At which biaxial strain in the (001) plane does the minimum direct gap of ZrPtGe (half-Heusler) come to 1.82 eV, within 0.01 eV? Calculations with PBEsol, run in Quantum ESPRESSO, are used to settle this. No runs can be made between the listed settings, which are -4.5, -3, -1.5 and 0 %.

Starting at 0 %, the workflow obtains 1.87 eV. With the starting setting at the edge of what is available and its result above the target, the search can only proceed in one direction. It moves to -3 %, where the calculation returns 1.75 eV. A straight line through the last two runs reaches the target at about -1.2 %. The nearest available setting is -1.5 %, which gives 1.82 eV. This meets the target within the allowed tolerance, and the search ends with three runs in total.

The following table gathers the runs from the preceding steps, kept in the order in which they were made.

```
strain (%)  minimum direct gap (eV)
0                              1.87
-3                             1.75
-1.5                           1.82
```